ZnAl2Se4 (I-4): adjusting strain along [001] under uniaxial stress to reach a given volume per atom

Target: a volume per atom of 24.70 Å³ for ZnAl2Se4 (I-4), to within 0.01 Å³, by varying the strain along [001] under uniaxial stress. Calculations were done with PBE in the unnamed code. Only -3, -2, -1 and 0 % can be used as settings for the runs.

The first run, at 0 %, gives 24.84 Å³.

Because stretching a crystal usually gives it more volume, a result that is too high calls for a move towards −2 %. That run gives 24.70 Å³.

Close enough to 24.70 Å³, so the search is complete.